At which pressure does Ba2TiNbO6 (P4/mmm) reach a density of 6.147 g/cm³, within 0.020 g/cm³? We settle this with MACE-MPA-0 calculations done in MACE 0.3.16. We can run the calculation at 0, 2.5, 5, 7.5 and 10 GPa, but not at settings between these values.

The search begins at 2.5 GPa, with a result of 6.254 g/cm³.

Our current value was too high. Physics helps here: pressure raises the density. That fixes the side of the next setting, 0 GPa, and the run there gave 6.158 g/cm³. This lies close enough to the target value of 6.147 g/cm³, so no further runs are needed.